The task is to find the biaxial strain in the (001) plane that gives Co3Ni2IrRu2 (Pmmm) a maximum lasting d-shell moment of 0.818 μB, to within 0.008 μB. The runs use PBEsol+DMFT in w2dynamics 1.1.5 on the bands of Quantum ESPRESSO 7.5. The structures used here had first been relaxed with PBEsol. The calculations assume a paramagnet at 600 K. Calculations are available only at the following settings: -1.5, -0.75, 0, +0.75 and +1.5 %.

Starting at 0 %, the run gives 0.867 μB. This is too high, and one run does not show which way to go. A second run at -0.75 % gives 0.834 μB. Continuing in the same direction, the run at -1.5 % yields 0.794 μB. No setting meets the tolerance. The target of 0.818 μB lies between the results for the neighbouring settings -1.5 % and -0.75 %, but neither is close enough. The nearer one is -0.75 %, with 0.834 μB. A straight line between the two results reaches the target at about -1.05 %.